The thickness of a film with (010) faces at which the surface energy of AlAu (P2_1/m) reaches 0.989 J/m², within 0.007 J/m², is sought. It is determined by calculations with PBE in VASP 6.6.1. Calculations are available only at the settings 3.5, 5.2, 7 and 8.7 Å.

The search is begun at 3.5 Å, where 0.873 J/m² is found. At the outermost setting used in the first run, the value came out too low, which leaves only the settings on one side. Of these, 5.2 Å is taken next and gives 0.949 J/m². The change was in the right direction but too small. A run further on, at 8.7 Å, gives 1.006 J/m². As the target is enclosed by the runs at 5.2 Å and 8.7 Å, the intermediate setting 7 Å is chosen. It gives 0.988 J/m². The target of 0.989 J/m² is thus reached within the tolerance, and the search ends here.